**Lattice parameter b of MnCuB8 (C2/m) as a function of pressure**

The aim is the pressure giving MnCuB8 (C2/m) a lattice parameter b of 2.979 Å, within 0.001 Å, found by PBEsol calculations in VASP 6.6.1. The runs are restricted to 0, 1.5, 3 and 6 GPa.

At 0 GPa the result is 2.986 Å. The value so far is too high. Since pressure usually shortens the lattice parameters, the next run uses 1.5 GPa, which gives 2.979 Å. The target of 2.979 Å is thus met within the tolerance.